Here we search 11 crystals that contain silicon for one with an effective hole mass of 2.92 mₑ, accepting a deviation of 0.05 mₑ. The calculations, made one candidate at a time, use GLLB-SC in GPAW. It should be mentioned that the crystal structures were taken from an earlier relaxation with PBE.

The following table gives the band gap for every candidate. These values were obtained in earlier calculations.

```
candidate   structure  band gap (eV)
Si4SnC5            Cm          2.063
SiSnC2            R3m          1.932
Si5SnC6          P31m          4.047
Si5Ge3          P-43m          0.888
Sr3SiSe          P3m1          1.752
HfSi7C8          P3m1          1.822
SiO2           rutile          8.234
Zr3SiGe2N8         C2          3.251
GeSiC2         P6_3mc          3.018
Si3GeO8            C2          8.074
SiSnC2         P6_3mc          2.096
```

Among crystals that contain silicon, a larger band gap has mostly gone together with a larger effective hole mass in earlier results. This helps us decide which candidate to try next.

To begin with, we calculate SiSnC2 (P6_3mc) and find an effective hole mass of 0.50 mₑ. This is too low, so we next choose a crystal with a larger band gap: Si3GeO8, whose band gap is 8.074 eV. It gives 2.93 mₑ. Its value matches the target of 2.92 mₑ within the tolerance, so this crystal is the one we sought.